Using GPAW with r2SCAN, runs for Cd2AsI (P-6m2) at different values of pressure are made until the density comes within 0.010 g/cm³ of 6.623 g/cm³. Of all possible settings, only 0, 0.5, 1 and 2 GPa can be used in a run.

A first run is made at 0 GPa and gives 6.482 g/cm³.

Current result is too low, and pressure raises the density. That points to 1 GPa, which comes out at 6.622 g/cm³. That is within tolerance, so the search stops here.